At what share of Zr replaced by Al is the density of Zr (fcc) equal to 2.8 g/cm³, within 0.2 g/cm³? PET-MAD-S 1.6 calculations in UPET give the answer. The available settings are 0, 25, 50, 75 and 100 %, and no others can be run.

The search starts at 25 %, with a result of 5.9 g/cm³. That is too high, and one run does not show which way to go. A second run at 75 % gives 4.2 g/cm³.

The last step moved toward the target but fell short. A run further on, at 100 %, gives 2.8 g/cm³. This is within the tolerance of the target, so the search ends.